The goal is an electron affinity of 3.4 eV, with a tolerance of 0.1 eV. We go through 12 films with (010) faces one at a time and calculate the electron affinity with vdW-DF-C09 in SIESTA 5.4.2. All calculations use structures relaxed beforehand with PBEsol. From earlier calculations, the band gap of every candidate is already known:

```json
[
  {"candidate": "AlInCu2O4(010)", "crystal structure": "C2/m", "film": "4.6 Å", "band gap (eV)": 0.469},
  {"candidate": "Ta2O5(010)", "crystal structure": "Pmmn", "film": "6.5 Å", "band gap (eV)": 1.769},
  {"candidate": "KCSN(010)", "crystal structure": "Pbcm", "film": "6.6 Å", "band gap (eV)": 4.365},
  {"candidate": "TaNbO5(010)", "crystal structure": "Cm", "film": "9.6 Å", "band gap (eV)": 1.956},
  {"candidate": "AlB3PN3(010)", "crystal structure": "Cm", "film": "4.2 Å", "band gap (eV)": 0.624},
  {"candidate": "Bi4PClO4(010)", "crystal structure": "C2/m", "film": "3.8 Å", "band gap (eV)": 0.885},
  {"candidate": "V2CdO6(010)", "crystal structure": "C2/m", "film": "3.5 Å", "band gap (eV)": 2.482},
  {"candidate": "Li3Al2GaO6(010)", "crystal structure": "C2/m", "film": "8.5 Å", "band gap (eV)": 3.413},
  {"candidate": "Li4TaAlO6(010)", "crystal structure": "Amm2", "film": "5.2 Å", "band gap (eV)": 3.121},
  {"candidate": "GaIn2As3(010)", "crystal structure": "Cc", "film": "6.3 Å", "band gap (eV)": 0.330},
  {"candidate": "LiHC2O2(010)", "crystal structure": "P-1", "film": "4.7 Å", "band gap (eV)": 2.783},
  {"candidate": "GaIn2AsP2(010)", "crystal structure": "Imm2", "film": "12.3 Å", "band gap (eV)": 1.009}
]
```

The search draws on earlier results for films with (010) faces, which show that a larger band gap mostly comes with a smaller electron affinity. First, we calculate Li4TaAlO6(010) and obtain 2.1 eV. This is too low, so the next candidate has a smaller band gap: Ta2O5(010), at 1.769 eV. It gives 3.7 eV. We next calculate TaNbO5(010), whose band gap of 1.956 eV lies nearest to the estimate of about 2.022 eV from a straight line through the last two results. It gives 4.1 eV. The value for TaNbO5(010) departs from the target instead of approaching it, so the band gap alone does not guide the search reliably. Further candidates follow. Since the value is too high, the next choice is LiHC2O2(010), with a larger band gap of 2.783 eV. The calculation returns 3.3 eV. This crystal matches the target of 3.4 eV, so no further candidate is needed.